Finding the strain along [010] under uniaxial stress that gives ZrTiTa2Si4 (Pmm2) the wanted transverse strain

At what strain along [010] under uniaxial stress does ZrTiTa2Si4 (Pmm2) reach a transverse strain of 0.54 %, within 0.05 %? To find out, I run calculations with PBE in VASP. Runs are possible only at the following settings: -1.5, -0.75, +0.75 and +1.5 %.

The run at -0.75 % comes out at 0.27 %. The value so far is too low. Since a crystal that is stretched in one direction usually shrinks across it, the next run moves to -1.5 %, which gives 0.52 %. The target of 0.54 % is now met within the tolerance, so the search ends after two runs.